Dependence of the density of Cs2ZrI3Br3 (R3m) on biaxial strain in the (0001) plane

The question is at which biaxial strain in the (0001) plane the density of Cs2ZrI3Br3 (R3m) reaches 4.23 g/cm³, within 0.01 g/cm³. Calculations with r2SCAN in VASP 6.6.1 answer it. Calculations are available only at 0, +1, +2 and +3 %, so the answer must be chosen from these settings.

The first run, at +2 %, gives 4.17 g/cm³.

It is known that stretching a crystal usually lowers its density. The present value is too low, so the search moves to +1 % and obtains 4.23 g/cm³.

This meets the target of 4.23 g/cm³ within the tolerance, and no further runs are needed.